# Ti (hcp): adjusting shear strain between [0001] and [1-100] to reach a set Fermi velocity

Task: find the shear strain between [0001] and [1-100] at which the Fermi velocity of Ti (hcp) reaches 2.63 ×10⁵ m/s, within 0.01 ×10⁵ m/s. Calculations with revPBE in SIESTA answer this. The available settings are 0, +1.8, +3.6 and +5.4 %, and nothing in between can be run.

The first run, at 0 %, gives 2.71 ×10⁵ m/s. Already at an end of the range, the first run gave a value that is too high. That leaves settings on one side only. Next is +1.8 %, which gives 2.67 ×10⁵ m/s.

Drawing a straight line through the last two results puts the target at about +3.6 %. The run at +3.6 %, the nearest setting, gives 2.63 ×10⁵ m/s. That is within the tolerance of the target, so the search ends.